ZnCdO2 (P3m1): pressure needed for a given maximum zone-centre phonon frequency without LO shift

Target: a maximum zone-centre phonon frequency without LO shift of 609.2 cm⁻¹ (within 6.0 cm⁻¹) for ZnCdO2 (P3m1). The pressure is varied and each setting is calculated with AM05 in SIESTA 5.4.2. Calculations are available only at 0, 5, 10 and 20 GPa.

A first calculation at 0 GPa yields 538.0 cm⁻¹. A value below the target at the end of the range leaves only one direction open. The run with 5 GPa comes next and gives 577.9 cm⁻¹.

A straight line through the last two runs reaches the target at about 8.9 GPa. The nearest available setting, 10 GPa, gives 607.5 cm⁻¹. This value is close enough to 609.2 cm⁻¹, so no further runs are needed. Total: three runs.